# Finding the biaxial strain in the (001) plane that gives BaAsF (Cmcm) the volume per atom we want

The question here is at which biaxial strain in the (001) plane the volume per atom of BaAsF (Cmcm) reaches 23.45 Å³, within 0.07 Å³. We'll answer it with SG4 calculations in VASP 6.6.1. The runs are limited to -2, -1, 0, +1 and +2 %, with nothing in between.

We start at 0 % and get 23.12 Å³. We know that stretching a crystal usually gives it more volume. With the current value too low, the sensible next step is +2 %, and that gives 23.88 Å³. The linear estimate from the last two runs puts the target at about +0.9 %. At +1 %, the nearest option, we get 23.50 Å³. So we're within the tolerance, and that ends the search.